The task: find the pressure at which In2Ge2O7 (Fd-3m) has a minimum direct gap of 1.441 eV, give or take 0.009 eV. Each trial is a PBEsol calculation run in VASP 6.6.1. For this exercise, a calculation can be done at 0, 1.5, 3 and 4.5 GPa, but not in between or beyond these values.

At 4.5 GPa, the first calculation gives 1.565 eV. We began at one end of the range and got a value above the target. The search can only continue in one direction now. Trying 1.5 GPa gives 1.444 eV. We are within the tolerance now, and the search stops.